## Screening of crystals of space group P3m1 for a set effective hole mass

Here, 8 crystals of space group P3m1 are candidates, and the task is to find one whose effective hole mass is 0.476 mₑ, within 0.010 mₑ. Effective hole mass is calculated for each in turn with r2SCAN in VASP.

From earlier calculations, the minimum direct gap is known for every candidate:

| candidate | minimum direct gap (eV) |
|---|---|
| GaIn2SbP2 | 0.415 |
| MgGeSnS3 | 0.623 |
| MgSnPbTe3 | 0.860 |
| HgPb3S4 | 1.135 |
| Al5GaSb6 | 1.003 |
| Mg3HgS4 | 1.697 |
| MgSnPbSe3 | 0.572 |
| Al4SbAs2P | 0.929 |

Guiding the choice here is a trend from earlier results for crystals of space group P3m1, in which a larger minimum direct gap mostly comes with a larger effective hole mass.

HgPb3S4 is the first candidate. Its effective hole mass is 0.694 mₑ. Too high. Next comes MgSnPbTe3, whose minimum direct gap is smaller at 0.860 eV, and it gives 0.166 mₑ. The last two results, joined by a straight line, suggest a minimum direct gap near 1.021 eV. Next is Al5GaSb6 (1.003 eV), the closest remaining, with 0.169 mₑ. Across three runs, the search did not find the wanted crystal. Going by the results and the guiding rule, its minimum direct gap ought to be between 1.003 eV and 1.135 eV. None of the untried candidates is in that range. The closest result came from HgPb3S4, at 0.694 mₑ.